At which strain along [100] under uniaxial stress does the volume per atom of TiCoCu2 (Pmmm) come to 12.81 Å³, within 0.01 Å³? This is determined with MACE-MPA-0 in MACE. Computations were restricted to -0.75, 0, +0.75 and +1.5 %.

At 0 %, the first run yields 12.76 Å³.

+1.5 % is chosen next because the value is too low and stretching a crystal usually gives it more volume. It gives 12.81 Å³.

This lies within tolerance, so the search stops after two runs.